Screening of crystals that contain aluminium for a target band gap

To identify which of 13 crystals that contain aluminium reaches a band gap of 4.0 eV within 0.2 eV, the band gap is calculated candidate by candidate with PBEsol as implemented in the unnamed code. For each candidate, the volume per atom obtained in earlier calculations is given in the table below.

| candidate | structure | volume per atom (Å³) |
|---|---|---|
| LuAlO3 | P6_3/mmc | 11.26 |
| AlN | P1 | 10.46 |
| AlBO3 | R-3c | 7.94 |
| Al2Cu | I4/mcm | 14.45 |
| Al3Ni5 | Cmmm | 11.31 |
| AlIr | CsCl type | 13.36 |
| Al2Ru | I4/mmm | 13.68 |
| Al2O5 | C2/m | 11.36 |
| Hf6Al2O15 | Cmm2 | 11.13 |
| Al2O3 | P-3m1 | 12.33 |
| AlFe | CsCl type | 11.52 |
| Al3Ni2 | P-3m1 | 13.49 |
| Al2GaN3 | Cm | 10.77 |

For crystals that contain aluminium, it is known from earlier results that the band gap is mostly smaller where the volume per atom is larger. This relation served as a guide in the search.

1. Calculation of Al2O3 as the first candidate yields 2.4 eV.
2. This result is too low, so a crystal with a smaller volume per atom is taken next: Hf6Al2O15, with a volume per atom of 11.13 Å³. It gives 3.2 eV.
3. A straight line through the last two results places the target at a volume per atom of about 9.93 Å³. Of the remaining candidates, AlN comes nearest (10.46 Å³) and gives 4.0 eV.

This crystal is therefore the one that was sought, and the search was concluded after three runs.